The task is to find the share of Ga replaced by Al at which GaP (zinc blende) has a lattice parameter a of 5.4358 Å, within 0.0020 Å. For this, calculations are made with PBEsol in VASP 6.6.1. For this question, the settings at which runs can be carried out are 0, 25, 50, 75 and 100 %, and no others.

First, the calculation is run at 100 %, giving 5.4713 Å. The search was started at an extreme setting, and the result came out too high. Only one direction is left open. With 50 %, the next run yields 5.4550 Å. The target has not yet been reached, although the last step went the right way. A run further on, at 0 %, gives 5.4355 Å. This is within the tolerance, so the search is complete. By interpolation between the runs, a value of exactly 5.4358 Å is expected at about 0.8 %.